### Finding the biaxial strain in the (0001) plane for a set density in WMoS4 (P-3m1)

The task is to find the biaxial strain in the (0001) plane that brings the density of WMoS4 (P-3m1) to 6.353 g/cm³, within 0.008 g/cm³. Each run uses PBE+D3(BJ) in GPAW 26.7.0. Runs are possible at 0, +0.5, +1 and +1.5 % only.

At 0 %, the first calculation gives 6.516 g/cm³. The current value is too high. It is known that stretching a crystal usually lowers its density. This points the search to +1 %, and the run there gives 6.408 g/cm³.

A linear estimate from the last two runs puts the target near +1.51 %. The run at +1.5 %, the closest setting available, gives 6.356 g/cm³. The value falls within the tolerance of the target, which ends the search.